Among 12 crystals of three elements, a crystal is sought whose minimum direct gap is 1.586 eV, within 0.100 eV. Each candidate is calculated in turn with PBEsol+D3(BJ), using VASP. From earlier calculations, the candidates have the following values of volume per atom.

```
candidate,volume per atom (Å³)
NaHS (R3m),15.53
GaAlN2 (Pmn2_1),10.73
Al5InN6 (P31m),10.98
AlGa2As3 (P6_3mc),22.13
AlGa2As3 (Imm2),22.15
LiBeP (P4/nmm),12.09
Mg2AsN3 (Cmc2_1),11.79
NaAlH4 (I4_1/a),10.27
AlBP2 (P-4m2),15.35
SrSnO3 (cubic perovskite),13.23
LiBeAs (P4/nmm),13.41
ZnGeAs2 (I-42d),21.83
```

Previous calculations on crystals of three elements show a tendency for the minimum direct gap to be smaller when the volume per atom is larger, and this informs the selection.

First, Mg2AsN3 is calculated, giving 2.864 eV.

The result exceeds the target, so the search turns to a larger volume per atom. With AlBP2, whose volume per atom is 15.35 Å³, the value is 0.539 eV.

By a linear estimate from the last two results, the target corresponds to a volume per atom of about 13.75 Å³. The nearest remaining candidate is LiBeAs, at 13.41 Å³. It gives 1.267 eV.

From a straight line through the last two points, a volume per atom of about 12.56 Å³ is expected to meet the target. LiBeP comes closest at 12.09 Å³ and gives 1.558 eV.

This crystal is the one sought, and the search ends here.